The target is a density of 5.62 g/cm³ for Ga2TeSe (R3m), with an accepted deviation of 0.05 g/cm³. The required pressure is found from a series of PBE+D3(BJ) calculations in GPAW. Only the settings 0, 2, 4 and 8 GPa are available for runs.

At 0 GPa, a value of 5.28 g/cm³ is obtained in the first run.

The value obtained so far is too low. Since pressure raises the density, the next run is made with 4 GPa, which gives 5.82 g/cm³.

A straight line through the last two runs reaches the target at about 2.5 GPa. The nearest available setting, 2 GPa, is used next and gives 5.59 g/cm³.

This is within the tolerance around the target of 5.62 g/cm³, and the search is ended after three runs.

The runs described in this section are collected below in the sequence in which they were made.

| pressure (GPa) | density (g/cm³) |
|---|---|
| 0 | 5.28 |
| 4 | 5.82 |
| 2 | 5.59 |